The maximum zone-centre phonon frequency without LO shift of crystals of space group R-3m and the search for a target value

Goal: a maximum zone-centre phonon frequency without LO shift of 157 cm⁻¹ ± 20 cm⁻¹ among 10 crystals of space group R-3m. Candidates are calculated one by one (MACE-MPA-0, MACE 0.3.16).

Candidates with their known mean atomic mass:

| candidate | mean atomic mass (u) |
|---|---|
| AlInFe2Co4 | 61 |
| CsRbH2 | 55 |
| AuPt | 196 |
| SrPd4O8 | 49 |
| Mg2GaIn3O8 | 42 |
| GeSnTe2 | 112 |
| NiCu5O8 | 36 |
| ZrCdN2 | 58 |
| Co3Cu3Sn2 | 76 |
| W4C3 | 110 |

Among crystals of space group R-3m, a higher mean atomic mass has mostly gone with a lower maximum zone-centre phonon frequency without LO shift in earlier results, and the choice follows this. First: NiCu5O8, giving 537 cm⁻¹. Too high, hence GeSnTe2, with mean atomic mass 112 u, which is higher. It gives 141 cm⁻¹. This is the crystal sought. The search took two runs.